Adjusting biaxial strain in the (001) plane to set the in-plane stress of Ti2SnPb3O9 (Pm)

Target: an in-plane stress of -5.3 GPa (tolerance 0.5 GPa) for Ti2SnPb3O9 (Pm), adjusted through the biaxial strain in the (001) plane. Method: PBEsol, VASP 6.6.1. Calculations are available only at -2, -1, +1 and +2 %.

Starting at -1 %, the calculation gives -2.6 GPa. The result is too high. The side of the next step is fixed by the fact that more stretching needs more tensile stress, and the run at -2 % gave -5.4 GPa. This value lies within the tolerance of the target, and the search stops here. The setting that would give exactly -5.3 GPa, interpolated between the runs, is about -1.96 %.